# Search over strain along [0001] under uniaxial stress for a prescribed electronic permittivity of LiIO3 (P6_3)

Calculations with PBEsol in VASP are carried out at several settings of strain along [0001] under uniaxial stress in order to determine where the electronic permittivity of LiIO3 (P6_3) reaches 4.04, within 0.01. Calculations are available only at the following settings: -1, 0, +1 and +2 %.

The first run, at 0 %, gives 4.08. The value exceeds the target, but one run alone does not indicate the direction of change. A second calculation at +2 % gives 3.99. A linear estimate based on the last two results places the target near +0.9 %. The run is made at the closest available setting, +1 %, and yields 4.04. The target is met at +1 %, where the value is 4.04. This concludes the search after three runs.